Of 10 point defects in crystals that contain tantalum, one is sought whose defect formation energy is −3.0 eV, within 0.2 eV. Runs use MACE-MPA-0 in MACE, one candidate after another.

Values of outward shift of the neighbours for the candidates come from earlier calculations and are given below.

```
candidate   crystal structure                                                       defect  mean outward shift of neighbours (Å)
BaTaSbO6                 P312                                  O vacancy, cell of 26 atoms                                   0.1
TaNbN2                  P-3m1                                 Nb vacancy, cell of 35 atoms                                   0.0
HfTaNbC3                 P3m1                                 Nb vacancy, cell of 23 atoms                                   0.1
Ba2TaSnO6              P4/mmm                          Ta-on-Sn antisite, cell of 40 atoms                                  −0.1
TaNiSi           half-Heusler                                 Si vacancy, cell of 23 atoms                                   0.0
Ti2TaNbC4                 R3m                          Ta-on-Nb antisite, cell of 32 atoms                                   0.0
Ta8Pt                  I4/mmm                  Ta vacancy (14-fold site), cell of 26 atoms                                   0.0
ZrTa4C5                  I4/m                                 Ta vacancy, cell of 29 atoms                                   0.1
Hf3TaSi8                 C222  Hf vacancy (next to 2 Hf, 10 Si and 2 Ta), cell of 23 atoms                                  −0.1
TiTaAl3Co3              P-4m2                          Al-on-Ti antisite, cell of 32 atoms                                   0.0
```

Earlier results for point defects in crystals that contain tantalum show that those with a larger outward shift of the neighbours mostly have a higher defect formation energy. This guides the choice here, though the rule is drawn from point defects in crystals that contain tantalum only. First candidate: the O vacancy in BaTaSbO6. It gives 3.6 eV. Above the target, so the search moves to a smaller outward shift of the neighbours. The Ta-on-Sn antisite in Ba2TaSnO6, with −0.1 Å, gives −2.9 eV. That result meets the target of −3.0 eV, and the search stops after two runs.